## Finding the biaxial strain in the (0001) plane that gives GeSn4Te2S3 (R3m) a chosen strain normal to the plane

Calculations with PBE in the unnamed plane-wave code are used to find at which biaxial strain in the (0001) plane the strain normal to the plane of GeSn4Te2S3 (R3m) equals 1.3 %, within 0.1 %. Calculations are available only at -1, -0.5, +0.5 and +1 %.

A first run at -0.5 % yields 0.6 %. So far the value is too low. It is known that a crystal that is stretched in a plane usually gets thinner across it, and this points to -1 % as the next setting. The calculation there gives 1.3 %. That is close enough to the target of 1.3 %, and the search stops here.